For SnC (wurtzite), we seek the biaxial strain in the (0001) plane at which the volume per atom equals 17.40 Å³ within 0.03 Å³, using optB88-vdW calculations in SIESTA 5.4.2. For reference, the available settings are -0.75, 0, +0.75 and +1.5 %, and no others.

Starting at 0 %, the calculation gives 16.97 Å³. It is known that stretching a crystal usually gives it more volume. With the current value too low, the next setting to try is +0.75 %, which yields 17.19 Å³. A straight line through the last two runs reaches the target at about +1.47 %. The nearest available setting is +1.5 %, which gives 17.41 Å³. This lies within the tolerance, so the search ends after three runs.